Hunting through crystals that contain arsenic for a target band gap

My aim was a crystal with a band gap of 0.8 eV, within 0.2 eV, chosen from 13 crystals that contain arsenic. I calculated each candidate's band gap in turn with mBJ in VASP. All structures were first relaxed with PBEsol, and the calculations start from those. Each candidate's mean atomic mass was available before the search:

| candidate | structure | mean atomic mass (u) |
|---|---|---|
| Al3As2PO12 | C2 | 25.2 |
| K4AgAuAs2 | C2/m | 76.4 |
| In3SbAsP | Imm2 | 95.4 |
| ZnGeAs2 | I-42d | 72.0 |
| Al4SbAs2P | P-42m | 51.3 |
| AlGa4As5 | I-4 | 68.0 |
| AlGaIn2As4 | R3m | 78.3 |
| Ca12As3PN4 | Pm | 39.6 |
| Al3Ga2BAs6 | P31m | 56.7 |
| K4AgAuSbAs | Cm | 82.2 |
| AlIn2AsP2 | Imm2 | 65.6 |
| BAsO4 | I-4 | 25.0 |
| Al2GaIn2As5 | Imm2 | 72.8 |

Among crystals that contain arsenic, earlier results suggest that a higher mean atomic mass mostly goes with a smaller band gap. That gave me a way to choose.

I began with ZnGeAs2 and got 1.1 eV. That is too high, so next comes a crystal with a higher mean atomic mass: Al2GaIn2As5, with 72.8 u. It gives 1.4 eV. The rule of thumb failed for Al2GaIn2As5, whose result moved away from the target. So the mean atomic mass is only part of the picture, and I continued. Since the value is too high, I chose AlGaIn2As4, with a mean atomic mass of 78.3 u, which is higher. The result is 0.8 eV. This is the crystal I was looking for, and the search ends after three runs.